Consider SrTiO3 (Amm2). Calculations with MACE-MPA-0 in MACE are used to find the biaxial strain in the (010) plane at which its strain normal to the plane equals -0.9 %, to within 0.1 %. The setting cannot be varied freely here, because results can be obtained at -2, -1, +1 and +2 % and at no other values.

A first calculation at -2 % yields 1.1 %.

At this stage the value is too high. It is known that a crystal that is stretched in a plane usually gets thinner across it, and so the setting +1 % should bring the value closer to the target. The run gives -0.5 %.

From a linear estimate through the last two runs, the target should lie near +1.8 %. The closest setting on offer is +2 %, which gives -0.9 %.

That is close enough to -0.9 % to meet the tolerance, and the search is therefore finished.